The aim is to find, among 8 sheets that contain sulfur, a crystal whose electron affinity is 5.693 eV within 0.070 eV. We calculate one candidate after another, using PBE in CP2K. The calculations start from structures that had already been relaxed with r2SCAN+D3(BJ). From earlier calculations, the band gap of each candidate is already known, and the table below lists these values.

```
candidate          form  band gap (eV)
HfTiS4     single layer            0.6
WMoS4      single layer            1.7
W2MoS6     single layer            1.7
Hf2TiS6    single layer            0.7
HfSn3S8    single layer            0.8
WMoSe2S2   single layer            1.6
HfSeS      single layer            0.9
Hf3Se5S        2 layers            0.8
```

Earlier results for sheets that contain sulfur show that those with a larger band gap mostly have a smaller electron affinity, and we use this to guide the choice.

Our first choice is HfSeS. Its electron affinity is 5.144 eV. The result is below the target, so we pick a crystal with a smaller band gap. Hf2TiS6, at 0.7 eV, gives 5.679 eV. With this result inside the tolerance, the search has found its crystal after two runs.